Among 8 crystals that contain germanium, one with a band gap of 5.59 eV is sought. The tolerance is 0.20 eV. Candidates are calculated one after the other with HSE06+D3(BJ) in the unnamed code. The mean atomic mass of every candidate is already known. It is listed below.

```
candidate   structure  mean atomic mass (u)
SiGeS4         I4_1/a                 38.16
GeO2        CdI2 type                 34.88
Si3GeS8         I-42m                 34.45
SiGeO4         I4_1/a                 27.45
Zn2SiGeSe6         R3                 70.53
ZnGeSe3           R-3                 74.98
SiGe3S8         I-42m                 41.87
GeS2         P4_2/nmc                 45.58
```

Earlier results cover crystals that contain germanium. In them, a smaller band gap usually accompanies a higher mean atomic mass. That trend guides which candidate comes next.

SiGeS4 is calculated first. Its band gap is 2.28 eV. The result is below the target. So a crystal with a lower mean atomic mass comes next: SiGeO4, at 27.45 u. It yields 5.55 eV. With 5.55 eV, SiGeO4 is close enough to 5.59 eV. The search ends here.